Screening crystals that contain antimony for a target volume per atom

Using PBE in VASP, the volume per atom is calculated for candidates from 10 crystals that contain antimony in turn until one lies within 0.50 Å³ of 24.54 Å³. The mean atomic mass is already known for every candidate and is listed below.

<table>
<tr><th>candidate</th><th>mean atomic mass (u)</th></tr>
<tr><td>LaPdSb4 (P4/mmm)</td><td>122.06</td></tr>
<tr><td>GaSbTe4 (Cmmm)</td><td>116.98</td></tr>
<tr><td>In4SbAs3 (P-43m)</td><td>100.73</td></tr>
<tr><td>CdSb2O4 (C2/m)</td><td>59.99</td></tr>
<tr><td>CaB3Sb3 (Pm-3m)</td><td>62.54</td></tr>
<tr><td>ZnGeSb2 (P-4m2)</td><td>95.38</td></tr>
<tr><td>Al3Sb2P (P4mm)</td><td>59.24</td></tr>
<tr><td>Ti3Sb4 (Pm-3m)</td><td>90.09</td></tr>
<tr><td>Sb5C2 (P2/m)</td><td>90.40</td></tr>
<tr><td>CsTaSb2 (P6_3/mmc)</td><td>139.34</td></tr>
</table>

The choice is guided by earlier results for crystals that contain antimony: a larger volume per atom is mostly found where the mean atomic mass is higher.

Starting with CaB3Sb3, the result is 19.48 Å³. The value falls short of the target, so the search moves to a higher mean atomic mass. Ti3Sb4, at 90.09 u, gives 24.28 Å³. This is within the tolerance. The search ends after two runs with this crystal.